# Tuning the mean nearest-neighbour distance of Li2O (antifluorite) by share of O replaced by S

At which share of O replaced by S does the mean nearest-neighbour distance of Li2O (antifluorite) reach 1.979 Å, within 0.020 Å? Calculations with PBEsol in ABINIT 10.8.3 answer this. Runs are possible only at 0, 25, 50, 75 and 100 %.

At 75 %, the first run yields 2.239 Å. This lies above the target. A second run at 25 % should show which way to go. It yields 2.091 Å. The direction was right, the step too short. So we continue to 0 %. The result is 1.982 Å. The tolerance is met, so the search ends. It took three runs in total.